**A survey of crystals that contain strontium in pursuit of a target band gap**

Among 14 crystals that contain strontium, the search is for a crystal with a band gap of 4.41 eV, allowing 0.20 eV. Each candidate's band gap is computed in turn with PBEsol in VASP 6.6.1. For each candidate, the mean atomic mass is available in advance, as shown here.

| candidate | mean atomic mass (u) |
|---|---|
| SrTlF3 (cubic perovskite) | 70 |
| Sr2BiSb2 (Immm) | 126 |
| SrO (I4/mmm) | 52 |
| SrPd3Se4 (Cmmm) | 90 |
| SrTe (WC type) | 108 |
| SrTe (rock salt) | 108 |
| Rb3Sr (Fm-3m) | 86 |
| SrCdSiS4 (Ama2) | 51 |
| SrCl2 (Cm) | 53 |
| SrZrO3 (cubic perovskite) | 45 |
| SrO (rock salt) | 52 |
| Sr3SnO (Pm-3m) | 80 |
| NaSrCl3 (Pna2_1) | 43 |
| Rb3Sr (Cu3Au type) | 86 |

Among crystals that contain strontium, previous calculations indicate that a higher mean atomic mass usually goes with a smaller band gap. This trend informs which candidate to examine next.

The first calculation, for NaSrCl3, yields 5.12 eV.

With the value above the target, SrCl2 is chosen for its higher mean atomic mass of 53 u. Its result is 5.24 eV.

The outcome for SrCl2 runs against the rule of thumb and takes the value away from the target. Other factors besides the mean atomic mass must play a part, and the search continues. With the value above the target, SrTlF3 is chosen for its higher mean atomic mass of 70 u. Its result is 4.31 eV.

This is the crystal the search was meant to find, and it took three runs to reach it.